The goal is to find the share of As replaced by Sb at which the mean nearest-neighbour distance for Al5GaAs6 (Pmm2) comes to 2.5121 Å, within 0.0100 Å. I ran PBE calculations in VASP 6.6.1 at several settings. The calculations can only be done at 0, 33.3, 66.7, 83.3 and 100 %. Any answer has to come from that set.

At 83.3 %, the first calculation comes out at 2.6271 Å. That's too high, and from one run there's no telling which way to go, so the second run is at 100 %. It gives 2.6963 Å.

The linear estimate from the last two runs is about 56 %. I used the nearest available setting, 66.7 %, and got 2.5610 Å. Still not there, though the change went the right way. The next run, at 33.3 %, gives 2.5154 Å. That's within the tolerance, so the search is done.